At which share of Se replaced by S does the lattice parameter a of CuSe2 (Pnnm) come to 4.991 Å, within 0.005 Å? We determine this with PBE in VASP 6.6.1. Calculations are possible at 0, 6.25, 12.5 and 25 % and at no intermediate or further settings.

A first calculation at 12.5 % gives 5.006 Å. This lies above the target, and a single run does not show which way to go, so we make a second run at 6.25 %, which gives 5.029 Å. This moves away from the target, so the next run lies on the other side, at 25 %. It gives 4.981 Å. Neither 12.5 % nor 25 % gives a result within the tolerance, although the target of 4.991 Å lies between them and no setting exists in between. The nearest result belongs to 25 %, with 4.981 Å, and a straight line through both results meets the target at approximately 20.0 %.